The aim is to find the biaxial strain in the (0001) plane at which the volume per atom of Zr2HfTi2N5 (R-3m) reaches 10.637 Å³, within 0.020 Å³. This is determined by calculations with PBEsol in VASP 6.6.1. Runs can be carried out at -2.4, -1.6, -0.8 and 0 % and at no other settings.

The first run, at 0 %, gave 10.746 Å³.

Because stretching a crystal usually gives it more volume, a result that is too high indicates on which side the next setting lies. -0.8 % was therefore run, giving 10.640 Å³. This lies within the tolerance, and the search was completed.